Target: density of 5.83 g/cm³ for Ca2AuBrO2 (R-3m), within 0.02 g/cm³. Setting to vary: biaxial strain in the (0001) plane. Calculations with vdW-DF3-opt2 in Quantum ESPRESSO. The available settings are -4.5, -3, -1.5 and 0 %. Nothing in between can be run.

Run 1, at 0 %, gives 5.49 g/cm³. −3 % is next, because stretching a crystal usually lowers its density and the value so far is too low. It gives 5.71 g/cm³.

A line through the last two points hits the target near −4.6 %. Closest option is −4.5 %. Got 5.83 g/cm³. That is within the tolerance. We stop here.